The runs below search 13 crystals that contain selenium for one whose density is 6.234 g/cm³, allowing 0.100 g/cm³ either way. Each run covers one candidate and uses PET-OMat-S in UPET 0.3.1.

The search uses the mean atomic mass of each candidate, already known and given in this table.

| candidate | structure | mean atomic mass (u) |
|---|---|---|
| Cd6Te2SeS3 | P3m1 | 92 |
| Sn3Pb3SeS5 | Cm | 101 |
| ZnCd5Se3S3 | P3m1 | 80 |
| MgZn4SeS4 | R3m | 49 |
| Ni5Se8 | C2/m | 71 |
| Pb4SeS3 | Pmmm | 125 |
| InCuSe2 | Ima2 | 84 |
| Co2GeSeS2 | P2_1 | 56 |
| PtSnSe4 | Imma | 105 |
| PdTeSe | P3m1 | 104 |
| MgZn2CdSe4 | P-42m | 73 |
| Cu2ZnSnSe4 | I-42m | 78 |
| NiSe | zinc blende | 69 |

Earlier results for crystals that contain selenium show that those with a higher mean atomic mass mostly have a higher density. This guides the choice of candidates.

The search begins with Cd6Te2SeS3, which gives 5.097 g/cm³.

Too low, so the next choice is PtSnSe4, whose mean atomic mass is higher (105 u). The result is 6.588 g/cm³.

By a linear estimate from the last two results, the target corresponds to a mean atomic mass near 102 u. The closest remaining candidate is Sn3Pb3SeS5 (101 u), which yields 6.305 g/cm³.

This crystal meets the target of 6.234 g/cm³, which ends the search.